Finding a target Young's modulus among crystals that contain lead

The target is a Young's modulus of 75.10 GPa, with a tolerance of 7.00 GPa. The candidates are 9 crystals that contain lead. The Young's modulus comes from PBEsol calculations in SIESTA, one crystal at a time.

For each candidate, the mean nearest-neighbour distance is known from earlier calculations. The values follow.

| candidate | structure | mean nearest-neighbour distance (Å) |
|---|---|---|
| MgSnPbS3 | P3m1 | 2.7870 |
| HfPbO3 | cubic perovskite | 2.2294 |
| SrZr2PbO6 | Fm-3m | 2.2414 |
| NbPbO3 | cubic perovskite | 2.1888 |
| PbAs2O6 | P-31m | 1.9581 |
| PbTe | rock salt | 3.2352 |
| TlPbBr3 | cubic perovskite | 3.1577 |
| Zn2PbBi | Pm | 2.7920 |
| Li2LaPb | Heusler | 3.0593 |

Earlier results for crystals that contain lead show that a larger mean nearest-neighbour distance mostly goes with a lower Young's modulus. This guides the choice of candidates.

1. The first run is for HfPbO3. Its Young's modulus is 247.75 GPa.
2. This is too high. A crystal with a larger mean nearest-neighbour distance is next: TlPbBr3, with 3.1577 Å. It gives 18.95 GPa.
3. A straight line through the last two results puts the target at a mean nearest-neighbour distance of about 2.9299 Å. Of the candidates left, Li2LaPb comes nearest, with 3.0593 Å. It gives 72.03 GPa.

This crystal is the one sought. The search ends.